To answer at which biaxial strain in the (001) plane the minimum direct gap of Cd2SeSO8 (Amm2) reaches 2.300 eV within 0.010 eV, runs with PBE in VASP 6.6.1 are carried out. Within this work, runs are possible at -1.6, -0.8, 0, +0.8 and +1.6 % and at no other settings.

The first run, at 0 %, gives 2.249 eV.
The value is too low. Which way to move is not yet known from one run, so +1.6 % is tried next and gives 2.144 eV.
The last two runs, joined by a straight line, place the target at about -0.78 %. At -0.8 %, the nearest setting to that, the result is 2.301 eV.
The tolerance is satisfied at this point, which concludes the search.